### Strain along [110] under uniaxial stress needed for a chosen uniaxial stress in TaSiGe (I4mm)

At what strain along [110] under uniaxial stress does the uniaxial stress of TaSiGe (I4mm) reach 3.273 GPa, within 0.700 GPa? Calculations with PBE in GPAW were used to find out. Bear in mind that we can only look at -2, -1, +1 and +2 %, since those are the settings for which runs can be done here.

The first run, at +2 %, gives 6.635 GPa.
The value so far is too high. Since more stretching needs more tensile stress, the next setting to try is +1 %, which gives 3.419 GPa.
The search is finished: the result lies within the tolerance, reached in two runs.